Selection among crystals of space group C2/m of a crystal with a prescribed density

One of 10 crystals of space group C2/m with a density of 8.1 g/cm³, within a tolerance of 0.3 g/cm³, is sought. The candidates are calculated in turn with LAK, using VASP. For all candidates the mean atomic mass is known in advance. The values are given in the following table.

```
candidate	mean atomic mass (u)
Nb6C5	56.14
MnNi2Pt	91.85
Sc2Si2O7	23.46
SiGeSn2O8	38.84
Sc2Sn2O7	39.94
Sc2Ge2O7	31.56
Mo6C5	57.80
Mg6Te5Se	71.90
Sc2GaN3	33.61
FeNi2Pt	92.08
```

Among crystals of space group C2/m, earlier results indicate that the density is mostly higher where the mean atomic mass is higher. The candidates are selected with this in mind. The calculation is first performed for FeNi2Pt, yielding a density of 11.8 g/cm³. Since the value exceeds the target, a candidate with a lower mean atomic mass is chosen, namely Mo6C5 (57.80 u). The calculation yields 8.2 g/cm³. Since this value lies within the tolerance, the crystal is identified as the one that was sought, two runs having been made in all.